**Tuning the mean nearest-neighbour distance of GaAs (zinc blende) through the pressure**

This search looks for the pressure at which the mean nearest-neighbour distance of GaAs (zinc blende) equals 2.4414 Å, with a tolerance of 0.0040 Å. The calculations are done with PBE in ABINIT 10.8.3. Calculations are available only at 0, 2, 4, 6 and 8 GPa.

The search begins at 0 GPa, which gives 2.4884 Å. The current result is too high, and pressure usually brings the atoms closer together. This points to 2 GPa as the next setting. The run there gives 2.4633 Å. A straight line through the last two runs reaches the target at about 3.7 GPa. The nearest available setting is 4 GPa, which gives 2.4413 Å. The target was 2.4414 Å. This result is within the tolerance, so no further run is needed.